Search among crystals that contain phosphorus for a wanted minimum direct gap

Target minimum direct gap 1.0 eV, tolerance 0.1 eV, among 12 crystals that contain phosphorus. Calculations one candidate at a time, HSE12 in VASP 6.6.1. Structures: relaxed with r2SCAN before these calculations.

The table gives the known mean atomic mass of each candidate.

| candidate | mean atomic mass (u) |
|---|---|
| ZnSnAsP (I2_12_12_1) | 72.50 |
| Ga2BP3 (I-4m2) | 40.53 |
| RhPSe (P2_13) | 70.95 |
| NaLi2P (Heusler) | 16.96 |
| Al2BP3 (I-4m2) | 26.28 |
| B3AsP2 (P3m1) | 28.22 |
| BaBe2P2 (I4/mmm) | 43.46 |
| Ag3PSe4 (Pmn2_1) | 83.81 |
| MgSnAsP (I2_12_12_1) | 62.23 |
| In2BP3 (I-4m2) | 55.56 |
| CdSnAsP (I2_12_12_1) | 84.25 |
| In4CdP4Se (R3m) | 77.46 |

Guide for the search: in crystals that contain phosphorus, earlier results pair a higher mean atomic mass mostly with a smaller minimum direct gap. The first candidate, MgSnAsP, gives 1.9 eV. The result is too high. The next candidate is CdSnAsP, with a higher mean atomic mass of 84.25 u. It gives 1.0 eV. This crystal is the one sought. Search complete.